The task is to determine the biaxial strain in the (0001) plane that brings the volume per atom of CdHgSeS (R3m) to 25.57 Å³, allowing a deviation of 0.07 Å³. Each run is a PBEsol calculation in VASP 6.6.1. Consider only -4.5, -3, -1.5 and 0 %, since runs at any other setting are not possible here.

We begin at -3 % and obtain 25.97 Å³. The value so far is too high. Since stretching a crystal usually gives it more volume, the next setting is -4.5 %. It gives 25.53 Å³. This lies within the tolerance, and the search ends. An interpolation between the calculated points places an exact 25.57 Å³ at roughly -4.36 %.